To find a crystal with a volume per atom of 13.7 Å³, within 0.5 Å³, candidates from a set of 9 crystals of three elements are calculated one by one. The calculations use LDA in CP2K 2026.2. Below, the candidates are listed with their mean atomic mass, which did not need to be calculated for the search.

```json
[
  {"candidate": "ZrSnSe4", "structure": "P3m1", "mean atomic mass (u)": 88},
  {"candidate": "LaCuO3", "structure": "R-3c", "mean atomic mass (u)": 50},
  {"candidate": "Al2BiAs", "structure": "P3m1", "mean atomic mass (u)": 84},
  {"candidate": "Si3GeSn2", "structure": "Imm2", "mean atomic mass (u)": 66},
  {"candidate": "NiHS2", "structure": "Cmcm", "mean atomic mass (u)": 31},
  {"candidate": "CuSn3O4", "structure": "Amm2", "mean atomic mass (u)": 60},
  {"candidate": "B2SbP", "structure": "P-4m2", "mean atomic mass (u)": 44},
  {"candidate": "Mg2TeSe", "structure": "I-42d", "mean atomic mass (u)": 64},
  {"candidate": "AgBiSe2", "structure": "R-3m", "mean atomic mass (u)": 119}
]
```

The choice of candidates is guided by earlier results for crystals of three elements. In these, a higher mean atomic mass has mostly come with a larger volume per atom.

For the first candidate, ZrSnSe4, the calculation gives 24.7 Å³.

To bring the result down, the search picks a crystal with a lower mean atomic mass: B2SbP (44 u). It gives 14.2 Å³.

This crystal fits the search, and no further candidates are needed.